The question addressed here is what thickness of a film with (10-10) faces gives AlGaCu2O4 (P-3m1) a minimum direct gap of 1.839 eV, allowing a deviation of 0.020 eV. It is answered by calculations with r2SCAN in GPAW 26.7.0. All calculations start from structures relaxed with PBEsol. Runs can be carried out at 5, 7.6, 10.1 and 12.6 Å and at no other settings.

The value obtained at 10.1 Å, the starting point, is 1.766 eV. As the value falls short of the target and the direction is not yet known, the next run is placed at 7.6 Å. It gives 1.842 eV. This value meets the target within the tolerance, and the search is therefore complete.